# GaSb (zinc blende): volume per atom against biaxial strain in the (001) plane

For GaSb (zinc blende), the volume per atom is to be brought to 28.54 Å³ within 0.04 Å³ by choosing the biaxial strain in the (001) plane. Runs use PBEsol in VASP. Runs are possible only at 0, +1, +2 and +3 %.

The first run, at +1 %, gives 28.85 Å³. 0 % is tried next because the value so far is too high and stretching a crystal usually gives it more volume. The result is 28.54 Å³. This lies close enough to the target of 28.54 Å³, and the search stops after two runs.